**Adjusting strain along [11-20] under uniaxial stress to bring Zr5Al2C3 (R-3m) to a target density**

Question: at which strain along [11-20] under uniaxial stress does the density of Zr5Al2C3 (R-3m) reach 5.502 g/cm³, within 0.010 g/cm³? I answer it with PBEsol calculations in the unnamed code. The settings available to me are -3, -1.5, 0, +1.5 and +3 %, and no others.

Starting point: -1.5 %, giving 5.652 g/cm³. Stretching a crystal usually lowers its density. With the current value too high, that points me to +1.5 %, and the run there gives 5.555 g/cm³. The linear estimate from the last two runs is about +3.1 %. Nearest setting available: +3 %. Result: 5.509 g/cm³. That is within the tolerance, so I stop here after three runs.

I list the runs above again in the table, in the order in which they were made.

```
strain (%)  density (g/cm³)
-1.5                  5.652
1.5                   5.555
3                     5.509
```